Which of 14 crystals that contain zirconium has a formation energy of −3.204 eV/atom, within 0.100 eV/atom? Candidates were calculated one after another with PBEsol in VASP. As a starting point, the following table gives the volume per atom of each candidate from earlier calculations.

```
candidate     structure  volume per atom (Å³)
Cs2ZrI6           Fm-3m                42.683
ZrTa2NbSi3Ge         Pm                16.370
CaZrAl2O6          Imm2                 9.913
ZrNiSi2Ge2           C2                15.413
ZrNb5CN5           P3m1                10.733
ZrHfPb3O7          I4mm                14.973
ZrHfCrN3           I4mm                10.842
Zr3Ta3NiGe2       P-62m                17.509
ZrHfGe2O6          P4mm                13.627
Zr2TaGe6           C222                16.960
Zr2Hf2NbN5           Cm                11.351
KZr2BiO6         P4/mmm                13.924
Zr2Ru2AsP           P-6                15.532
Zr3Ge4Sn2C         Imm2                25.133
```

Guided by earlier results for crystals that contain zirconium, candidates were chosen on the basis that a larger volume per atom mostly goes with a higher formation energy among them.

With Cs2ZrI6 as the first candidate, the formation energy is −1.472 eV/atom.

Next, Zr3Ge4Sn2C was chosen for its smaller volume per atom of 25.133 Å³, since the previous value was too high. It yields 0.309 eV/atom.

The result for Zr3Ge4Sn2C moved away from the target, contrary to the rule of thumb, so the volume per atom is evidently not the only factor. The search continues. Being too high, the value calls for a smaller volume per atom. For CaZrAl2O6, with 9.913 Å³, the result is −3.224 eV/atom.

This crystal is therefore the one sought, and the search ended after three runs.